## The thickness of a film with (110) faces needed for a given mean nearest-neighbour distance of LaSO (Cmce)

Calculations with PBEsol in the unnamed plane-wave code are used to find at which thickness of a film with (110) faces the mean nearest-neighbour distance of LaSO (Cmce) equals 2.224 Å, within 0.004 Å. Calculations are available only at 5.4, 8, 10.7 and 13.4 Å.

Starting at 10.7 Å, the result is 2.211 Å. The value is too low, and a single run does not tell which direction to take, so a second run follows at 13.4 Å, giving 2.225 Å. The target is reached within the tolerance, and the search finishes here.